**Adjusting share of Al replaced by Ga to reach a specified refractive index at 193 nm in Al4C3 (R-3m)**

Which share of Al replaced by Ga gives Al4C3 (R-3m) a refractive index at 193 nm of 2.545, to within 0.020? This is determined by calculations with HLE16 in VASP. Before these calculations, all structures were relaxed with r2SCAN. Calculations are limited to 0, 25, 62.5, 87.5 and 100 %.

At 100 %, the result is 2.625. The value from the first run, taken at a range limit, exceeds the target. The search continues on the one open side with 87.5 %, which gives 2.540.

This matches the target within tolerance. Two runs in total. Exactly 2.545 corresponds to roughly 88.2 %, interpolated between the runs.